For LaSc2AlO6 (R3), the pressure giving a mean nearest-neighbour distance of 2.027 Å (within 0.002 Å) is determined by a series of PBE runs in Quantum ESPRESSO. No settings other than 0, 3, 6, 9 and 12 GPa were considered in the runs.

The first calculation, at 0 GPa, results in 2.034 Å. It is known that pressure usually brings the atoms closer together. As the current value is too high, 6 GPa is run next and gives 2.013 Å.

From the last two runs, a straight line suggests about 2.0 GPa. The closest setting available is 3 GPa, which yields 2.023 Å. No setting meets the target. The neighbouring settings 0 GPa and 3 GPa give results on either side of 2.027 Å, but neither lies within the tolerance. The closer of the two is 3 GPa, with 2.023 Å. Linear interpolation between them reaches the target at about 1.9 GPa.